Search among crystals of space group P4/nmm for a specified effective hole mass

We sought, among 9 crystals of space group P4/nmm, a crystal with an effective hole mass of 0.50 mₑ, within 0.03 mₑ. The effective hole mass was calculated for one candidate at a time with PBE in VASP 6.6.1. For reference, the values of band gap obtained in earlier calculations are summarised below for all candidates.

```
candidate  band gap (eV)
Mg3SiO5              3.8
NaAgTe               0.4
SrAgSeBr             0.7
ScInN2               0.5
LiPd2AsO4            0.6
YClO                 5.1
BaZnPF               0.4
BaBrF                4.9
YInN2                0.7
```

Among crystals of space group P4/nmm, a larger band gap has in earlier results mostly gone with a larger effective hole mass. The selection of candidates was guided accordingly.

The first candidate is YInN2, for which the effective hole mass comes out at 0.73 mₑ. This is too high, so a crystal with a smaller band gap was chosen next: NaAgTe, with a band gap of 0.4 eV. It gives 0.17 mₑ. Joining the last two points by a straight line suggests a band gap of roughly 0.6 eV. We therefore calculated LiPd2AsO4 (0.6 eV), the closest of those left, obtaining 1.11 mₑ. As the result exceeds the target, we turned to ScInN2, whose band gap is smaller (0.5 eV). The calculated value is 0.51 mₑ. This crystal meets the requirement, and no further candidates were examined.